The question addressed is at which strain along [010] under uniaxial stress the minimum direct gap of Si5GeN8 (Pm) reaches 4.08 eV, within 0.01 eV. This is answered by PBE calculations in the unnamed code. Calculations can be carried out only at the following settings: -1.5, 0, +1.5 and +3 %.

A first run was made at 0 %, giving 4.05 eV.
A second run at +3 % was needed, because the value was too low and one run alone gives no direction. It yielded 3.78 eV.
The next run was made on the other side, at -1.5 %, because the last step had gone the wrong way. It gave 4.08 eV.
The value is accepted, since it falls within the tolerance of the target. The search ends after three runs.